Share of Nb replaced by Mo needed for the target lattice parameter a of Ta2Nb2C3 (R3m)

This report tracks a search for the share of Nb replaced by Mo that brings the lattice parameter a of Ta2Nb2C3 (R3m) to 5.427 Å within 0.005 Å, using PET-OMat-S in UPET 0.3.1. Runs are possible only at 0, 25, 50, 75 and 100 %.

At 100 %, the first run gives 5.379 Å. Result of the first run: too low, at the end of the range of settings. The search therefore continues on the one remaining side, with 75 %, which gives 5.397 Å.

By a straight line through the last two points, the target lies near 33 %. At 25 %, the closest available, the result is 5.442 Å. A straight line through the last two results meets the target at about 42 %, so we run at the nearest available setting, 50 %, and get 5.417 Å. The search ends without a match. Between the neighbouring settings 25 % and 50 % the result crosses 5.427 Å, but neither falls within tolerance. 50 % comes closest, with 5.417 Å, and a straight line between the two gives about 40 %.